I have 9 crystals that contain aluminium to choose from and want one with a band gap of 0.9 eV, within 0.1 eV. The band gap is calculated with PBE in CP2K, candidate by candidate. For the structures themselves I relied on a prior relaxation with PBEsol. I do not need to calculate the mean atomic mass. It is known for all candidates and listed here.

```
candidate          mean atomic mass (u)
YAlGaN3 (P2_1)                     37.9
Al2B2PN3 (P3m1)                    18.6
ZnAlPdPt (Fmmm)                    98.5
Al2CuPt (P3m1)                     78.1
Al6Sb3As2P (P3m1)                  59.0
AlInCu2O4 (C2/m)                   41.6
Al2Ga3In3As8 (Pm)                  75.4
Al2In3P4N (R3m)                    53.6
MgHfAl4N6 (Cm)                     32.9
```

Earlier results on crystals that contain aluminium link a higher mean atomic mass to a smaller band gap in most cases, and I rely on that when picking candidates.

The first candidate is Al2In3P4N. Its band gap comes out as 0.0 eV. The value falls short of the target, so I move to MgHfAl4N6, whose mean atomic mass of 32.9 u is lower. The calculation gives 3.8 eV. Fitting a straight line through the two latest results, I estimate a mean atomic mass of about 48.7 u. No remaining crystal is closer than AlInCu2O4, with 41.6 u, which gives 0.9 eV. With this crystal I have found the one with 0.9 eV, after three runs in all.